## Search for the share of N replaced by As that gives GaN (wurtzite) a target lattice parameter c

The question is at which share of N replaced by As the lattice parameter c of GaN (wurtzite) reaches 5.8440 Å, within 0.0700 Å. Calculations with r2SCAN in VASP answer it. Only the settings 0, 33.3, 50, 83.3 and 100 % are available for runs.

Run 1: 83.3 %. Result: 6.3394 Å. The value is too high. A single run cannot show the direction. So a second run is made at 33.3 %, giving 5.6096 Å. A straight line through the last two runs reaches the target at about 49 %. The nearest available setting is 50 %. It gives 5.8523 Å. The tolerance is met. The search concludes with three runs in total.

The table that follows records each run of the procedure above in its order of execution.

| share replaced (%) | c (Å) |
|---|---|
| 83.3 | 6.3394 |
| 33.3 | 5.6096 |
| 50 | 5.8523 |